Question: at which biaxial strain in the (001) plane does the band gap of SnPbO2 (P4/nmm) reach 0.849 eV, within 0.020 eV? I answer it with LDA calculations in GPAW. Structure relaxation was done earlier, with PBE+D3(BJ). I can only run the calculations at -1.6, -0.8, 0, +0.8 and +1.6 %.

The first setting I try is 0 %. Result: 0.702 eV. Too low, and the direction is unknown after one run. Second run at -0.8 %: 0.621 eV.

The linear estimate from the last two runs is about +1.45 %. Nearest setting available: +1.6 %. Result: 0.853 eV. The result matches the target of 0.849 eV closely enough, so I end the search.